Setting the biaxial strain in the (010) plane so that W3MoS8 (Imm2) has the required in-plane stress

We seek the biaxial strain in the (010) plane at which W3MoS8 (Imm2) has an in-plane stress of 4.784 GPa (tolerance 0.500 GPa). The in-plane stress is calculated with PBE+D3(BJ), using VASP 6.6.1. Only -1.6, -0.8, +0.8 and +1.6 % may be used as settings for the runs.

Starting at -1.6 %, the calculation gives -5.065 GPa. At present the value is too low. It is known that more stretching needs more tensile stress, so the search moves to +0.8 %. This gives 2.313 GPa.

A straight line through the two latest results meets the target near +1.60 %, so the next run is at +1.6 %: 4.492 GPa. The result agrees with the target of 4.784 GPa within the tolerance, so no further runs are needed.